Which of 12 films that contain oxygen has a band gap of 3.03 eV, within 0.10 eV? To find out, I calculated the band gap with HSE06 in VASP for one candidate after another. For reference, this table shows the mean nearest-neighbour distance of each candidate from earlier calculations.

| candidate | crystal structure | film | mean nearest-neighbour distance (Å) |
|---|---|---|---|
| SrGeTeO6(11-20) | P312 | 5.1 Å | 1.8670 |
| Ta2ZnO6(001) | P4_2/mnm | 18.3 Å | 1.9252 |
| La2O3(10-11) | P-3m1 | 11.8 Å | 2.2810 |
| LiInSi2O6(001) | C2/c | 10.1 Å | 1.6795 |
| GaSiO3(11-20) | P-31m | 7.0 Å | 1.7440 |
| NbAlO4(010) | P2_12_12 | 9.9 Å | 1.8512 |
| SnO2(101) | rutile | 5.3 Å | 1.9890 |
| CaAl2O4(010) | P2_1/m | 5.7 Å | 1.9243 |
| KTlO(010) | C2/m | 3.6 Å | 2.4436 |
| TaNO(110) | P2_1/c | 7.0 Å | 1.9635 |
| In2O3(0001) | R-3c | 7.3 Å | 2.0580 |
| ZrGeO4(101) | I4_1/a | 4.4 Å | 1.7879 |

The choice of candidates follows earlier results for films that contain oxygen: there, those whose mean nearest-neighbour distance is larger mostly have a band gap that is smaller. The first candidate was LiInSi2O6(001). Its band gap came out as 3.46 eV. The result was above the target, so the next run was GaSiO3(11-20), with its larger mean nearest-neighbour distance of 1.7440 Å. It gave 4.68 eV. The result for GaSiO3(11-20) moved away from the target, against the rule of thumb, so the mean nearest-neighbour distance is not all that counts here. I carried on with the search regardless. To bring the value down, I turned to a crystal with a larger mean nearest-neighbour distance. That was In2O3(0001), at 2.0580 Å, which gave 3.02 eV. That matches the target of 3.03 eV within the tolerance, which makes this crystal the one sought. The search took three runs.